**Screening crystals that contain lead for a target minimum direct gap**

To find a crystal among 12 crystals that contain lead whose minimum direct gap equals 3.3 eV within 0.1 eV, we calculated the minimum direct gap candidate by candidate using PBEsol in VASP. All calculations were performed on structures that had previously been relaxed with PBE.

The table below gives the known mean atomic mass for every candidate.

| candidate | mean atomic mass (u) |
|---|---|
| SrZr2PbO6 (Pmm2) | 57.33 |
| AlPbH2O2F3 (P-1) | 36.13 |
| BaSrZrPbO6 (Pmm2) | 61.94 |
| K2Si2Pb2O7 (P-3) | 50.83 |
| PbSb2O6 (P-31m) | 60.75 |
| BaSrHfPbO6 (Pmm2) | 70.66 |
| ZrTi2Pb3O9 (Pmm2) | 63.50 |
| Sr2HfPbO6 (P4/mmm) | 65.69 |
| ScNbPb2O6 (Amm2) | 64.83 |
| Nb2PbO6 (R3) | 54.33 |
| BaSrTiPbO6 (Pmm2) | 57.60 |
| HgPbS2 (P3m1) | 117.98 |

Earlier results for crystals that contain lead link a higher mean atomic mass to a smaller minimum direct gap in most cases, and this tendency served as a guide in choosing among them.

1. The first candidate, AlPbH2O2F3, gives a minimum direct gap of 4.6 eV.
2. As the value lies above the target, the search continued with BaSrTiPbO6, which has a higher mean atomic mass of 57.60 u and gives 1.4 eV.
3. A straight line through the last two results puts the target at a mean atomic mass of about 44.85 u. Of those left, K2Si2Pb2O7 comes nearest (50.83 u), and it gives 3.2 eV.

This candidate is accordingly the crystal in question, which brought the search to an end.